## Matching a required effective electron mass across crystals of space group P3m1

We sought to identify which of 8 crystals of space group P3m1 has an effective electron mass of 0.105 mₑ, to within 0.010 mₑ, by calculating the effective electron mass of one candidate at a time with LDA in SIESTA.

For reference, the previously calculated band gap of each candidate is given in the table.

```
candidate   band gap (eV)
MgCdHgTe3            0.51
LiInS2               0.61
Sc3Al2InN6           1.91
YScInN3              1.07
LiAlS2               1.54
Li4I3Cl              4.23
LiGaS2               0.64
Sc2AlInN4            1.96
```

The selection relied on a trend seen in earlier results for crystals of space group P3m1, in which a larger band gap usually accompanies a larger effective electron mass.

The search started with MgCdHgTe3, yielding 0.045 mₑ.

The result lies below the target. The next candidate, YScInN3, has a larger band gap (1.07 eV) and gave 0.448 mₑ.

Linear estimation from the two most recent results points to a band gap of about 0.59 eV. Among the remaining crystals, LiInS2, with 0.61 eV, is closest and gave 0.164 mₑ.

On the basis of the results obtained so far and the rule that guided the search, the sought crystal should have a band gap between 0.51 eV and 0.61 eV. None of the untried candidates falls within this range. The closest value found was that of LiInS2, at 0.164 mₑ.